The question addressed here is what share of In replaced by Al gives InSe (R3m) a lattice parameter c of 8.4412 Å, within 0.0060 Å. It is answered by a sequence of LDA calculations in SIESTA. Calculations are available only at the following settings: 0, 25, 50, 75 and 100 %.

A first calculation at 50 % returns 8.4896 Å. As the result exceeds the target and the direction of change is not yet known, a further run follows at 100 %, giving 8.3913 Å. From the last two runs, a linear estimate puts the target at about 75 %. Of the settings available, 75 % lies closest, and there the result is 8.4383 Å. The result is within the tolerance, so no further run is needed. In total, three runs were made.